**Finding the strain along [0001] under uniaxial stress that gives Al3Pt2 (P-3m1) a set uniaxial stress**

We sought the strain along [0001] under uniaxial stress at which the uniaxial stress of Al3Pt2 (P-3m1) reached -4.5 GPa to within 0.6 GPa, using PET-OMat-S calculations in UPET 0.3.1. The search was limited to the settings for which runs were possible, namely -2.4, -1.2, +1.2 and +2.4 %.

We started at -1.2 %, which gave -2.8 GPa.

The value was too high. Since more stretching needs more tensile stress, the next run used -2.4 %, which gave -5.9 GPa.

Between the neighbouring settings -2.4 % and -1.2 % the result passed the target of -4.5 GPa, but both values were outside the tolerance. We therefore recorded -2.4 %, whose value of -5.9 GPa was closest, and noted that a straight line between the two results reached the target at about -1.9 %.